Ti2BrN (P-6m2): work function against thickness of a film with (11-20) faces

For Ti2BrN (P-6m2), the work function depends on the thickness of a film with (11-20) faces. Using PBE in Quantum ESPRESSO 7.5, we search for the thickness of a film with (11-20) faces that gives 3.77 eV, within 0.02 eV. Consider only 4.6, 6.2, 7.7 and 9.3 Å, since runs at any other setting are not possible here.

We begin at 4.6 Å and obtain 3.41 eV.
At the outermost setting the value is too low. The remaining candidates all lie on one side, and the next is 7.7 Å. This run gives 3.63 eV.
The value moved toward the target but did not reach it, so we continue to 9.3 Å. The result is 3.76 eV.
The tolerance is satisfied, and the search is complete.